Finding the biaxial strain in the (0001) plane that gives a target volume per atom for EuMnO2 (R-3m)

Question: at what biaxial strain in the (0001) plane does the volume per atom of EuMnO2 (R-3m) reach 13.72 Å³, within 0.02 Å³? I answered this with PBE calculations in VASP 6.6.1. Only -1, 0, +1 and +2 % can be run, and nothing in between.

The initial calculation at 0 % gives 13.57 Å³. Current result: too low. Stretching a crystal usually gives it more volume, so the correction points one way, and +2 % is the next run. It gives 13.87 Å³. From a linear estimate the target lies at about +1.0 %, so next is +1 %, the closest available. It gives 13.72 Å³. That is within the tolerance of the target, so the search stops here after three runs.